For Ti (hcp), the aim was to find the thickness of a film with (10-10) faces at which the mean nearest-neighbour distance came to 2.8155 Å, to within 0.0050 Å. This was done by calculations with PBE, using CP2K. Only the settings 5.1, 7.6, 10.2 and 12.7 Å were open to calculation.

The first run, at 12.7 Å, gave 2.8551 Å. The first run used the extreme setting at one end of the available range, and its value was already too high. Only settings on one side of it could therefore bring the value down, and the next run used 10.2 Å, which gave 2.8508 Å.

Moving further in the same direction, to 5.1 Å, gave 2.7555 Å, since the last step had not gone far enough. The target was bracketed by the runs at 5.1 Å and 10.2 Å. A run at 7.6 Å, which lay between them, gave 2.8134 Å. This lay within the tolerance of the target, and the search ended there after four runs.